This search looks for the strain along [010] under uniaxial stress that gives YScN2 (C2/m) a density of 5.352 g/cm³, within 0.007 g/cm³. All runs use PBEsol in VASP 6.6.1. Only a fixed set of settings is available for runs, namely -4.5, -3, -1.5 and 0 %.

The first run, at 0 %, gives 5.261 g/cm³.

We know that stretching a crystal usually lowers its density. With the current value too low, that points toward -3 %, which comes out at 5.356 g/cm³.

That lands within the tolerance, so we are done after two runs.